This brief looks for the strain along [010] under uniaxial stress at which Lu2ScAlO6 (C2/m) has an effective hole mass of 1.30 mₑ, to within 0.01 mₑ. The calculations use r2SCAN and are run with the unnamed code. For reference, the available settings are -3, -1.5, 0, +1.5 and +3 %, and no others.

We begin at -3 %, which gives 1.17 mₑ. Since the first run already used the outermost setting and fell short, only one side of the range is left to try. With 0 %, the value comes out at 1.30 mₑ. The value is now close enough to 1.30 mₑ, and the search ends after two runs.